Search over biaxial strain in the (001) plane for a target density of Sn (I4_1/amd)

It is to be determined at which biaxial strain in the (001) plane the density of Sn (I4_1/amd) is 6.87 g/cm³, with a tolerance of 0.02 g/cm³. r2SCAN calculations in the unnamed plane-wave code are used for this. Calculations can be carried out only at the following settings: 0, +1.5, +3 and +4.5 %.

A first run was made at 0 %, giving 7.15 g/cm³.

The result so far is too high. Given that stretching a crystal usually lowers its density, the appropriate next setting is +3 %, and the value obtained with it is 6.88 g/cm³. The value is accepted, since it falls within the tolerance of the target. The search ends after two runs.